Finding a crystal with a target density among crystals of space group Imm2 that contain carbon

Goal: find, among 16 crystals of space group Imm2 that contain carbon, one with a density of 11.429 g/cm³ (±0.400 g/cm³). Each candidate is calculated in turn with PET-OMAD-S in UPET 0.3.1.

Candidates and their known mean atomic mass:

| candidate | mean atomic mass (u) |
|---|---|
| HfTaMoC3 | 81.9 |
| Ti2Mo2CN | 52.3 |
| SiGeC14 | 16.8 |
| Si4Ge2SnC3 | 41.2 |
| Ti2MoCN2 | 38.6 |
| Hf2Ti3SiCN3 | 58.3 |
| Hf2TaNbC4 | 84.9 |
| NaLiC2 | 13.5 |
| LiInB2C2 | 27.9 |
| Hf4NbC3N2 | 87.1 |
| Si3C2 | 21.7 |
| Si4Ge4SnC | 53.4 |
| SiC2 | 17.4 |
| TaMoC2 | 75.2 |
| Hf2VCN2 | 74.7 |
| Si2GeSnC2 | 45.3 |

The choice uses a trend from earlier results for crystals of space group Imm2 that contain carbon: where the mean atomic mass is higher, the density is mostly higher too. Starting with Hf2TaNbC4: 12.212 g/cm³. Too high. A lower mean atomic mass should help, so HfTaMoC3 (81.9 u) comes next and yields 12.301 g/cm³. HfTaMoC3 breaks the rule of thumb and moves away from the target. The mean atomic mass isn't everything. Since the value is too high, the next candidate is TaMoC2, whose mean atomic mass is lower (75.2 u). Result: 11.654 g/cm³. TaMoC2 meets the target with 11.654 g/cm³, against 11.429 g/cm³, after three runs.